We want the biaxial strain in its plane at which BiSbTe2Se (single layer) has a minimum direct gap of 1.17 eV, to within 0.01 eV. To find it we run SCAN in VASP at several settings. The atomic positions and cell shapes used here were obtained earlier with PBE. Runs are possible only at -1, 0, +1 and +2 %.

A first calculation at 0 % yields 1.13 eV. Too low, but one point says nothing about the direction. A second run at +1 % gives 1.09 eV. Drawing a straight line through the last two points puts the target near -1.0 %. So we go to -1 %, which gives 1.17 eV. That is within the tolerance, so the search ends here.